Searching crystals that contain gallium for a wanted band gap

Suppose we need a band gap of 0.655 eV, within 0.100 eV, and have 14 crystals that contain gallium to choose from. Using PBEsol in SIESTA, we calculate the band gap of one candidate after another.

This table lists the known mean atomic mass of each candidate.

```
candidate,structure,mean atomic mass (u)
YScGaN3,P3m1,40.9
AlGaInP3,Pmm2,50.7
MnGaPt2,Heusler,128.7
Sc2GaCo,P4/mmm,54.6
Al3Ga2InAs6,P3m1,65.4
AlGa,P4/mmm,48.4
GaAlN2,Pmn2_1,31.2
Al4Ga3In3Sb10,Pm,94.0
AlGaSbP,Pmm2,62.4
Ga2Tl2Te3Se,Pma2,126.2
GaAl3N4,P-43m,25.8
Ga3InP4,P3m1,56.0
Al2Ga2SbAsP2,Cm,56.5
GaSbAs2,R3m,85.3
```

Earlier results show a rule for crystals that contain gallium: if the mean atomic mass is higher, the band gap is mostly smaller. The choice follows this rule.

First comes AlGaSbP: 0.268 eV.

The result is below the target, so we move to a lower mean atomic mass. The crystal AlGaInP3, at 50.7 u, gives 1.238 eV.

A straight line through the last two results puts the target at a mean atomic mass of about 57.7 u. Of the crystals left, Al2Ga2SbAsP2 (56.5 u) comes nearest, and it gives 0.591 eV.

This crystal meets the target within the tolerance, and the search ends after three runs.